### Crystals that contain tantalum: looking for a chosen density

I look for a density of 14.5 g/cm³, within 0.3 g/cm³, among 12 crystals that contain tantalum. The calculations are done with r2SCAN in the unnamed plane-wave code, one crystal at a time. Each candidate comes with a known mean atomic mass, given in this table.

```
candidate   structure  mean atomic mass (u)
ZrTaWMoSi8         P2                    65
Ta2Se5           Cmmm                   108
HfTaN2       P6_3/mmc                    97
Ta3NbSi4         Pmmm                    94
LiTaNbAgO6         R3                    48
TaW2Mo3        P4/mmm                   139
K2TaVO6        P4/mmm                    41
Ta5Nb            R-3m                   166
Ta2SiC         Pmc2_1                   100
TaV2MoGe2        P4mm                    87
Hf6TaWC8       I4/mmm                    96
TaMoN2           Pmma                    76
```

Earlier results tell me that, for crystals that contain tantalum, the density mostly follows the mean atomic mass. This guides which candidate I try next. To begin, I calculate Ta2SiC and obtain a density of 11.9 g/cm³. That is too low, so I turn to a crystal with a higher mean atomic mass: TaW2Mo3, at 139 u. It gives 14.4 g/cm³. That meets the target 14.5 g/cm³ within the tolerance, so the search ends with this crystal.